# Searching among films that contain chlorine for a target ionisation energy

Here we search 13 films that contain chlorine for an ionisation energy of 6.42 eV within 0.06 eV. We run HSE06 calculations in VASP, one candidate after the other. The structures used here had already been relaxed with another method, PBEsol.

Before starting, it helps to look at what is already known. The band gap of each candidate has been calculated before and is given below.

| candidate | crystal structure | film | band gap (eV) |
|---|---|---|---|
| Cs2GeCl6(111) | Fm-3m | 11.8 Å | 3.70 |
| Ge4Cl(0001) | – | 13 Å, H-capped, Cl at the surface | 0.86 |
| Zn2NCl(100) | Pna2_1 | 9.1 Å | 3.05 |
| InAgCl2(001) | – | 9 Å, Ag at the surface | 2.96 |
| NaLiCl2(110) | P4/mmm | 13.4 Å | 6.58 |
| KCl(001) | rock salt | 18.7 Å | 6.26 |
| Ge3Cl(111) | – | 10 Å, H-capped, Cl at the surface | 0.99 |
| Li2BrCl(11-20) | P3m1 | 12.0 Å | 6.50 |
| KNaCl2(001) | – | 12 Å, Na at the surface | 5.95 |
| CuCl(110) | zinc blende | 11.2 Å | 3.12 |
| LiAgCl2(11-20) | R3m | 8.0 Å | 4.36 |
| Cs2WI2Cl4(110) | – | 7 Å, I at the surface | 0.32 |
| PbCl2(110) | fluorite | 4.9 Å | 4.63 |

Earlier results for films that contain chlorine suggest a trend: a larger band gap usually comes with a higher ionisation energy. The choice of candidates follows this trend.

We begin with PbCl2(110), which gives 7.54 eV.

To bring the result down, we pick a crystal with a smaller band gap, namely Ge3Cl(111) at 0.99 eV. The calculation gives 6.32 eV.

Too low. We therefore choose Zn2NCl(100), with a larger band gap of 3.05 eV, and obtain 6.43 eV.

With 6.43 eV, Zn2NCl(100) is within range of 6.42 eV. The search took three runs.